### Selecting among crystals that contain zirconium by mean nearest-neighbour distance

Calculations with MACE-MPA-0 in MACE are run on one candidate at a time to find which of 9 crystals that contain zirconium has a mean nearest-neighbour distance of 1.7692 Å, within 0.0300 Å.

Before any calculation of the target property, the mean atomic mass of every candidate was already available, as listed below.

| candidate | structure | mean atomic mass (u) |
|---|---|---|
| ZrHfSiO6 | P2 | 44 |
| Zr3HfSe8 | C222 | 90 |
| Zr4WSi5 | R-3m | 69 |
| ZrHfTi2N4 | C2/m | 53 |
| ZrHfTiN3 | Imm2 | 60 |
| ZrSiO4 | P6_3mc | 31 |
| ZrHf3O8 | P-42m | 63 |
| Zr2AuAsO6 | P4/mmm | 55 |
| SrZrSeO2 | P4/mmm | 58 |

Earlier results for crystals that contain zirconium show that those with a higher mean atomic mass mostly have a larger mean nearest-neighbour distance, and this guided the choice of candidates. Calculating ZrHf3O8 first yields a mean nearest-neighbour distance of 2.0601 Å. Since the value lies above the target, the search moves to a lower mean atomic mass and takes ZrHfTi2N4 (53 u), which yields 2.1764 Å. The result for ZrHfTi2N4 moved away from the target, against the rule of thumb, which shows that the mean atomic mass is not all that matters. The search continues from here. To bring the value down, the search turns to ZrSiO4, which has a lower mean atomic mass of 31 u. Its result is 1.6928 Å. The result is too low. A crystal with a higher mean atomic mass is chosen next, namely ZrHfSiO6, with 44 u, and the calculation gives 1.7759 Å. This crystal is the one that was looked for, and the search stopped here.